# Setting the density of CsAu (CsCl type) by adjusting the pressure

The aim is to find the pressure at which the density of CsAu (CsCl type) equals 8.27 g/cm³ to within 0.10 g/cm³. I use PET-OMat-S+D3(BJ) calculations carried out with UPET 0.3.1. For this question I was limited to 0, 2, 4 and 8 GPa.

I start at 8 GPa and obtain 9.53 g/cm³. At this point my result was too high. It is known that pressure raises the density, so the next setting I chose was 4 GPa, and it yielded 8.65 g/cm³.

Drawing a straight line through the two most recent results, I place the target at about 2.3 GPa. The calculation at 2 GPa, the closest setting available, yields 8.03 g/cm³. Neither 2 GPa nor 4 GPa reaches 8.27 g/cm³ within the tolerance, although these neighbouring settings enclose it. I therefore report 2 GPa, whose result of 8.03 g/cm³ is the closest. From a linear interpolation between the two results, the target would be met at about 2.8 GPa.

All calculations described above appear in the following table, in the order they were made.

```
pressure (GPa),density (g/cm³)
8,9.53
4,8.65
2,8.03
```